**The mean nearest-neighbour distance of ZrGeO4 (Cmmm) as a function of strain along [100] under uniaxial stress**

Calculations with PBEsol in VASP are used to find the strain along [100] under uniaxial stress at which the mean nearest-neighbour distance of ZrGeO4 (Cmmm) comes to 1.9597 Å, to within 0.0010 Å. Calculations are available only at 0, +1, +2 and +3 %.

Starting at 0 %, the calculation gives 1.9422 Å.

Stretching a crystal usually moves its atoms apart, as is known. As the value so far is too low, the search continues with +1 %, which produces 1.9504 Å.

The last two results, joined by a straight line, point to about +2.1 %. The nearest available setting is used, at +2 %, and gives 1.9592 Å.

This lies within the tolerance, and no further runs are required.

For reference, all runs are collected in the table below in chronological order.

```
strain (%)	mean nearest-neighbour distance (Å)
0	1.9422
1	1.9504
2	1.9592
```